**Identifying a crystal with a given formation energy among crystals of three elements**

Which of 13 crystals of three elements has a formation energy of -2.5105 eV/atom, within 0.1000 eV/atom? The formation energy is calculated for one candidate at a time with SevenNet-0 in SevenNet.

Earlier calculations provide the mean nearest-neighbour distance for every candidate. These values are collected below.

| candidate | structure | mean nearest-neighbour distance (Å) |
|---|---|---|
| Al2FeRu | P4/mmm | 2.5524 |
| TaNbC | P3m1 | 2.1943 |
| CuSbTe2 | P-4m2 | 2.6912 |
| Al4Ni3Ag | R-3m | 2.5859 |
| LaGaCd | P-6m2 | 2.9779 |
| MnNi4Cu3 | I4/mmm | 2.5274 |
| In3TlP4 | P3m1 | 2.5753 |
| Si4Ge3C | P3m1 | 2.2200 |
| Mg5ZnO6 | P-6m2 | 2.0326 |
| NbW4Mo2 | Cm | 2.7275 |
| ZrTiO4 | Pc | 1.9267 |
| AuSbTe2 | P3m1 | 2.8428 |
| HfSO5 | Pnma | 1.6050 |

Among crystals of three elements, a larger mean nearest-neighbour distance has mostly gone together with a higher formation energy in earlier results, and the choice of candidates is guided by this. The first candidate is CuSbTe2, with a formation energy of -0.0932 eV/atom. This is too high, so a crystal with a smaller mean nearest-neighbour distance comes next: ZrTiO4, whose mean nearest-neighbour distance is 1.9267 Å. It gives -3.2091 eV/atom. The last two results define a straight line that reaches the target at a mean nearest-neighbour distance of about 2.0981 Å. The nearest candidate still available is Mg5ZnO6, with 2.0326 Å, and its result is -2.4678 eV/atom. With this result, the crystal sought has been found, after three runs in total.